Screening the volume per atom of crystals of space group P-3m1

Which of 11 crystals of space group P-3m1 reaches a volume per atom of 8.43 Å³, to within 0.60 Å³? Candidates are calculated in turn with PBEsol in the unnamed plane-wave code. The mean atomic mass of each candidate is already known and listed below.

| candidate | mean atomic mass (u) |
|---|---|
| Tl2GeF6 | 66 |
| Mn3N2 | 39 |
| NiO2 | 30 |
| Ti2Al | 41 |
| Li2NiO2 | 21 |
| BaSi2 | 64 |
| Hf | 178 |
| GeSb4Te4 | 119 |
| Al3Cu2 | 42 |
| PtTe2 | 150 |
| Be3As2 | 35 |

Within crystals of space group P-3m1, those with a higher mean atomic mass have mostly shown a larger volume per atom in earlier results, and the selection follows this rule.

The search opens with Tl2GeF6, at 15.92 Å³. This is too high, so a crystal with a lower mean atomic mass is next: Li2NiO2, with 21 u. It gives 8.33 Å³. This crystal meets the target of 8.43 Å³, so the search ends after two runs.